PBE calculations in VASP 6.6.1, one candidate at a time, seek a volume per atom of 13.150 Å³ (within 0.300 Å³) among 10 crystals of space group R-3m.

The table gives the mean atomic mass, already known, for every candidate.

```
candidate   mean atomic mass (u)
Hg2BiBr                   172.52
Zr5SiN8                    42.59
KRhO2                      43.50
LiHF2                      11.49
Li2VCo3O8                  26.40
HfTiSi2                    70.63
Y4Fe3B6                    45.23
FeMo3                      85.92
Ta3Al4C6                   55.60
Li4PdPtF12                 30.96
```

In earlier results for crystals of space group R-3m, the volume per atom is mostly larger where the mean atomic mass is higher. Candidates are chosen accordingly.

For Hg2BiBr, the first candidate, the volume per atom is 31.396 Å³. This is too high, so a crystal with a lower mean atomic mass comes next: KRhO2, with 43.50 u. It gives 12.995 Å³. With the result inside the tolerance of the target, this crystal is the one sought. The search took two runs.